### Zn4SeS3 (Pm): setting the maximum gap near the Fermi level by adjusting the share of Zn replaced by In

The aim was a maximum gap near the Fermi level of 1.731 eV for Zn4SeS3 (Pm), within 0.060 eV, by adjusting the share of Zn replaced by In. All runs were PBEsol calculations in GPAW. The set-up only allows runs at 0, 6.25, 12.5 and 25 %, so I can't check any intermediate values.

To begin with I did a run at 6.25 % and got 1.252 eV.

Since the result is below the target and one run says nothing about the direction, I ran a second calculation at 12.5 %, which came to 1.123 eV.

The result got worse rather than better, so I tried the opposite direction with a run at 0 %, which gave 1.753 eV.

That falls within the tolerance, so no further runs were needed.